Which of the crystals that contain bismuth has the maximum zone-centre phonon frequency without LO shift I need

I looked for a crystal among 13 crystals that contain bismuth with a maximum zone-centre phonon frequency without LO shift of 102 cm⁻¹, give or take 20 cm⁻¹. Each candidate was calculated in turn with PET-OMat-S in UPET. The mean nearest-neighbour distance of each candidate is already known from earlier calculations, and I list it in the table below.

| candidate | mean nearest-neighbour distance (Å) |
|---|---|
| BiSb3Te4Se2 (Cm) | 2.98 |
| PdBiSb (P-1) | 2.81 |
| Zr6GeBi2 (P-62m) | 2.88 |
| Bi2SeO2 (I4/mmm) | 2.54 |
| TaPb2BiO6 (Fm-3m) | 2.23 |
| In2Co3Cu3Bi2 (Pmm2) | 2.51 |
| YBi (CsCl type) | 3.37 |
| Sc2TlBi3 (P-6m2) | 3.06 |
| NiCu4AgBi2 (Pm) | 2.57 |
| LaPb2BiO6 (R-3) | 2.27 |
| ScTi2BiO6 (R3) | 2.05 |
| Co2BiP (P-6m2) | 2.40 |
| AlBiAsP (R3m) | 2.57 |

Among crystals that contain bismuth, a larger mean nearest-neighbour distance has mostly gone with a lower maximum zone-centre phonon frequency without LO shift in earlier results, so I let that guide which candidate to try. First candidate: NiCu4AgBi2, with 207 cm⁻¹. Too high. I moved to Zr6GeBi2, whose mean nearest-neighbour distance is larger at 2.88 Å, and got 277 cm⁻¹. For Zr6GeBi2 the value went the wrong way despite its mean nearest-neighbour distance. The rule of thumb does not hold every time, and I carried on. To bring the value down I chose YBi, with a larger mean nearest-neighbour distance (3.37 Å). It gives 92 cm⁻¹. This is the crystal I was looking for, so the search ends here.